# Searching crystals that contain tin for a target elastic constant C13

Goal: among 10 crystals that contain tin, one with an elastic constant C13 of 33.82 GPa, within 2.00 GPa. Candidates run one by one with MACE-MPA-0 in MACE. Earlier calculations give the mean nearest-neighbour distance of each candidate:

<table>
<tr><th>candidate</th><th>structure</th><th>mean nearest-neighbour distance (Å)</th></tr>
<tr><td>MgSn2PbO6</td><td>R3</td><td>2.13</td></tr>
<tr><td>Si6GeSn</td><td>R3m</td><td>2.42</td></tr>
<tr><td>InAg6Sn</td><td>P4/mmm</td><td>3.00</td></tr>
<tr><td>Ba3TaSn2O9</td><td>P4/mmm</td><td>2.23</td></tr>
<tr><td>Fe3Cu3Sn2</td><td>P-6m2</td><td>2.54</td></tr>
<tr><td>Sr2SnPbO6</td><td>P4/mmm</td><td>2.24</td></tr>
<tr><td>CaLi4ZnSn2</td><td>R-3m</td><td>2.80</td></tr>
<tr><td>Si2SnC3</td><td>P3m1</td><td>1.93</td></tr>
<tr><td>Sn3Se2S</td><td>P-3m1</td><td>2.98</td></tr>
<tr><td>Ba3ZrSn2O9</td><td>P4/mmm</td><td>2.27</td></tr>
</table>

Among crystals that contain tin, a larger mean nearest-neighbour distance has mostly gone with a lower elastic constant C13 in earlier results. The choice follows this. First candidate: Si2SnC3, elastic constant C13 88.14 GPa. The result is too high, so CaLi4ZnSn2 follows, its mean nearest-neighbour distance larger at 2.80 Å. Result 9.92 GPa. The last two results, joined by a straight line, reach the target at a mean nearest-neighbour distance of approximately 2.53 Å. The next candidate is therefore Fe3Cu3Sn2 (2.54 Å), giving 75.95 GPa. The search stops here. Judging by the results so far and the rule that guided the search, the wanted crystal has a mean nearest-neighbour distance between 2.54 Å and 2.80 Å. None of the candidates not yet tried is in that range. The closest so far is CaLi4ZnSn2, with 9.92 GPa.